Matching a desired shear modulus within crystals of space group P2/m that contain sulfur

The aim is to identify, from 12 crystals of space group P2/m that contain sulfur, a crystal whose shear modulus equals 39.9 GPa with a tolerance of 0.4 GPa. Candidates are calculated one after another with PBE+D3(BJ) in the unnamed code. The table below gives the volume per atom of each candidate, taken from previous calculations.

```
candidate  volume per atom (Å³)
TiPtSe2S2                  19.8
HfTiSe2S2                  21.2
In4Te3S3                   26.3
As4Te3S3                   23.4
GeSeS                      20.9
PtReS4                     17.4
TiPtS4                     18.2
ZrPtS4                     19.7
NbSnS4                     21.1
Bi4Se3S3                   26.9
In4Se3S3                   24.1
HfSnSe2S2                  23.9
```

Previous results for crystals of space group P2/m that contain sulfur reveal an inverse correlation: those with a larger volume per atom mostly exhibit a lower shear modulus. This informs the order of evaluation.

Bi4Se3S3 is calculated first and gives 23.2 GPa. With the value too low, a smaller volume per atom is sought, and TiPtS4 (18.2 Å³) is selected. It returns 28.9 GPa. As this falls short of the target, a crystal with a smaller volume per atom is chosen next: PtReS4, with 17.4 Å³, which gives 40.1 GPa. This crystal therefore meets the criterion of 39.9 GPa, and the search concludes after three runs.